### Finding the biaxial strain in the (100) plane that gives SiGe4 (C2/m) a chosen strain normal to the plane

At which biaxial strain in the (100) plane does the strain normal to the plane of SiGe4 (C2/m) reach 0.62 %, to within 0.10 %? Calculations with GFN1-xTB in tblite answer the question. The available runs cover -1.6, -0.8, +0.8 and +1.6 % and nothing in between.

We start at +0.8 % and obtain -0.59 %. So far the result is too low, and a crystal that is stretched in a plane usually gets thinner across it. That points the search toward -0.8 %, where the value becomes 0.62 %. This result falls inside the tolerance, and the search stops here.